The question is which of 10 crystals that contain selenium has a density of 7.74 g/cm³, within 0.20 g/cm³. I answer it by calculating the candidates one after another with PBE+D3(BJ) in VASP. The mean atomic mass of each candidate is already known and is listed below.

```
candidate     structure  mean atomic mass (u)
MoTeSe             C2/m                100.84
BiSbSe2I2        P2_1/m                123.75
Ta4SeS             P4mm                139.14
Hf3TaSe7S            Cm                108.44
VInSe2S2          P-6m2                 64.64
Ga4TeSe3             Cm                 80.43
Ta2Nb2Te3Se5       P3m1                110.45
ZrPtTe2Se2           Pm                116.57
TiNbSeS3           P3m1                 52.65
Re2W2TeSe7         P3m1                118.37
```

Earlier results for crystals that contain selenium show that those with a higher mean atomic mass mostly have a higher density, and I used this to guide my choice.

I started with Ga4TeSe3. Its density comes out as 5.16 g/cm³. Since the result is too low, I moved to Hf3TaSe7S, whose mean atomic mass is higher at 108.44 u. The result is 7.87 g/cm³. This crystal is the one that matches the target of 7.74 g/cm³, so the search is complete.